**SiGeO4 (Cmmm): reaching a set mean nearest-neighbour distance by adjusting strain along [001] under uniaxial stress**

For SiGeO4 (Cmmm), I want to know at which strain along [001] under uniaxial stress the mean nearest-neighbour distance equals 1.8289 Å to within 0.0020 Å. I run LAMMPS 22 Jul 2025 with rigid-ion Morse at a series of settings to find out. For this question I am limited to the settings -1.2, 0, +1.2 and +2.4 %, and I cannot place runs between them.

My first calculation was at +1.2 %. The result is 1.8323 Å. The value is above the target, and with a single point I cannot tell which way to move. I tried 0 % next and got 1.8346 Å. Fitting a line to the last two runs puts the target at about +3.0 %, so I went to +2.4 % as the nearest setting. It gives 1.8235 Å. Neither +1.2 % nor +2.4 % gives a result within the tolerance, although they are neighbouring settings and the target of 1.8289 Å lies between their results. The nearest I can get is +1.2 %, with 1.8323 Å. By a straight line between the two results, the target would be reached at about +1.7 %.